The question is which thickness of a film with (110) faces gives LiBi (P4/mmm) a mean nearest-neighbour distance of 2.9347 Å, allowing a deviation of 0.0090 Å. I answer it with SIESTA, at the AM05 level. Only the settings 4.7, 9.4, 14.1 and 18.8 Å are open to calculation.

A first calculation at 9.4 Å yields 3.0567 Å. That is too high, and one run does not show which way to go, so I make a second run at 14.1 Å. It gives 3.1135 Å. I reverse direction and try 4.7 Å, as the last step went the wrong way. It yields 2.9305 Å. This meets the target of 2.9347 Å within the tolerance, so no further run is needed.